The aim here is a minimum direct gap of 1.563 eV for ZrPb3O5 (I4/mcm), accurate to 0.010 eV, and the setting to vary is the pressure. All runs use PBEsol in GPAW 26.7.0. It is worth stating the constraint explicitly: the only settings available for runs are 0, 1.5, 3 and 6 GPa.

The first calculation is done at 0 GPa. It gives 1.641 eV. With the first run at one end of the range and its value too high, there is only one direction left to search. 3 GPa comes next and yields 1.531 eV. The straight line through the two most recent results crosses the target close to 2.1 GPa. So we run at 1.5 GPa, the nearest setting, and get 1.581 eV. Between the neighbouring settings 1.5 GPa and 3 GPa the result passes the target of 1.563 eV, yet neither run falls within the tolerance. The best we have is 1.5 GPa, which gives 1.581 eV. If we interpolate linearly, the target corresponds to about 2.0 GPa.